The question is which of 13 crystals that contain oxygen has an elastic constant C44 of 31.0 GPa, to within 4.0 GPa. The elastic constant C44 is calculated for one candidate at a time with SevenNet-0+D3(BJ) in SevenNet. The table below gives the formation energy of every candidate, taken from earlier calculations.

| candidate | formation energy (eV/atom) |
|---|---|
| Cs2CdTe2O6 (R-3m) | −1.4191 |
| Ga2InBiO6 (P-3m1) | −1.6826 |
| CdPO3 (R3) | −1.4906 |
| Cd2SiGeO6 (R3) | −1.8128 |
| LaYAl2O6 (P-3m1) | −3.2542 |
| YScAl2O6 (P-3m1) | −3.3466 |
| LiTi2BiO6 (P4/mmm) | −2.4498 |
| AlGaCu2O4 (P-3m1) | −1.7461 |
| ZrHfGe2O8 (I-4m2) | −2.6368 |
| Sc3AlO6 (R3) | −3.4976 |
| Ga2CdO4 (spinel) | −1.7326 |
| LaTaSi2O8 (I-4m2) | −2.9317 |
| Ba2AgSbO6 (I4/m) | −1.8096 |

The choice is steered by earlier results for crystals that contain oxygen, in which formation energy and elastic constant C44 mostly move in opposite directions, a higher formation energy going with a lower elastic constant C44. A first run on Ba2AgSbO6 returns an elastic constant C44 of 24.1 GPa. Since that is too low, Cd2SiGeO6 is run next for its lower formation energy (−1.8128 eV/atom). It gives 30.7 GPa. This crystal is the one sought, and the search ends.